The goal is the biaxial strain in the (110) plane that brings the mean nearest-neighbour distance of LaRhGe3 (I4mm) to 2.5968 Å, with a tolerance of 0.0030 Å. The runs use MACE-MPA-0 in MACE 0.3.16. The available runs cover -3, -1.5, 0, +1.5 and +3 % and no other settings.

We start at 0 % and obtain 2.6028 Å. Because stretching a crystal usually moves its atoms apart, a result that is too high points to −3 % as the next setting. That run gives 2.5721 Å.

The next run goes to −1.5 %, inside the interval from −3 % to 0 % that contains the target. It returns 2.5860 Å. Both neighbouring settings, −1.5 % and 0 %, miss the tolerance, although their results lie on either side of the target of 2.5968 Å. Of the two, 0 % is closer, with 2.6028 Å. A linear estimate puts the target at about −0.5 %.